# Screening crystals of three elements for a target effective hole mass

Among 8 crystals of three elements, we seek one with an effective hole mass of 1.588 mₑ ± 0.070 mₑ, computing candidates in turn with PBEsol using VASP 6.6.1. Previously calculated band gaps of the candidates are given below.

| candidate | band gap (eV) |
|---|---|
| MgSnO3 (R32) | 2.274 |
| PbSO3 (P2_1/m) | 3.267 |
| B3AsP2 (I-4m2) | 0.957 |
| Ca5Mg3C16 (Fmmm) | 1.685 |
| ZnCdSe2 (P6_3mc) | 0.622 |
| YAlO3 (Imma) | 4.341 |
| Li8TiO6 (R-3) | 3.407 |
| Cs3RbH4 (Pm-3m) | 1.584 |

Guided by earlier results, in which crystals of three elements with a larger band gap mostly show a larger effective hole mass, the search proceeds accordingly. The calculation begins with Ca5Mg3C16 and yields 1.845 mₑ. To lower the result, the next candidate has a smaller band gap: B3AsP2 at 0.957 eV, yielding 0.260 mₑ. Linear estimation suggests a band gap of about 1.567 eV. Among those left, Cs3RbH4 (1.584 eV) is closest, with a result of 0.583 mₑ. No untried candidate has a band gap between 1.584 eV and 1.685 eV, the interval implied by the results so far and by the rule guiding the search. The search therefore ends without a match. The closest result is 1.845 mₑ, for Ca5Mg3C16.